Search over strain along [0001] under uniaxial stress for a wanted density of Mo2TeS3 (P3m1)

Sought: the strain along [0001] under uniaxial stress at which Mo2TeS3 (P3m1) has a density of 6.13 g/cm³, within 0.01 g/cm³. Calculations with LDA in CP2K. The available settings are limited to -1.5, -0.75, 0, +0.75 and +1.5 %.

Run 1 at 0 %: 6.17 g/cm³. The result is too high, and stretching a crystal usually lowers its density. The search therefore continues with +1.5 %, giving 6.09 g/cm³.

By a straight line through the last two runs, the target lies at about +0.75 %. Run at +0.75 %, the nearest available: 6.13 g/cm³. That matches 6.13 g/cm³ within tolerance, and the search stops here, after three runs.

The runs described above, in order:

```
strain (%)  density (g/cm³)
0                      6.17
1.5                    6.09
0.75                   6.13
```